## Selecting among crystals that contain strontium by formation energy

The aim is to find, among 12 crystals that contain strontium, a crystal whose formation energy comes to -2.3861 eV/atom within 0.1000 eV/atom. The formation energy of one candidate at a time is calculated with LDA in the unnamed code.

For each candidate, the volume per atom is already available from earlier calculations and is collected in the table that follows.

```
candidate   structure  volume per atom (Å³)
SrEuTi2O6       I-42m                 11.30
SrCaPb2O6       I-42m                 13.86
Sr2TiRuO6      P4/mmm                 11.44
SrCaZrTiO6      P-42c                 12.01
Sr3CdIrO6        R-3c                 13.45
BaSr2Co3O6         C2                 14.17
SrSc2SnO6         R32                 12.30
BaSrTi2O6         R3m                 11.87
SrNbSbS6         P312                 24.06
SrTiNiAs2       I-4m2                 18.90
SrZrAl2O6       I-42m                  9.79
BaSrHf2O6        Cmmm                 13.63
```

For crystals that contain strontium, earlier results show that the volume per atom and the formation energy mostly rise together, with a larger volume per atom usually meaning a higher formation energy. This pattern guided which candidates were tried.

The search starts with SrZrAl2O6, whose formation energy comes out at -3.4348 eV/atom. That result is too low, so the next candidate is a crystal with a larger volume per atom: SrCaPb2O6, whose volume per atom is 13.86 Å³. It gives -1.9761 eV/atom. Drawing a straight line through the two most recent results places the target near a volume per atom of 12.72 Å³. The nearest remaining candidate is SrSc2SnO6 (12.30 Å³), which yields -3.0364 eV/atom. A linear estimate from the last two results suggests a volume per atom of about 13.26 Å³. Among the crystals not yet calculated, Sr3CdIrO6 is the closest, at 13.45 Å³, and its result is -2.3259 eV/atom. That result matches the target of -2.3861 eV/atom, so this crystal is the one that was sought.